For ZnAgPt2 (P4/mmm), the aim is a minimum optical phonon frequency of 94.51 cm⁻¹, within 2.00 cm⁻¹, and the biaxial strain in the (001) plane needed for it is sought through calculations with PBE in SIESTA. Runs could be performed at -3, -2, -1 and 0 % and at no other settings.

At -2 %, the first run yields 101.11 cm⁻¹. Since the value is too high and a single run gives no direction, a second one follows at 0 %, yielding 88.46 cm⁻¹. By a linear estimate from the last two runs, the target lies at about -1.0 %. At -1 %, the nearest setting available, the value is 99.56 cm⁻¹. In the end, none of the available settings is suitable. The target of 94.51 cm⁻¹ sits between the results of -1 % and 0 %, neither of which is close enough. The best available is -1 %, at 99.56 cm⁻¹, while linear interpolation points to about -0.5 %.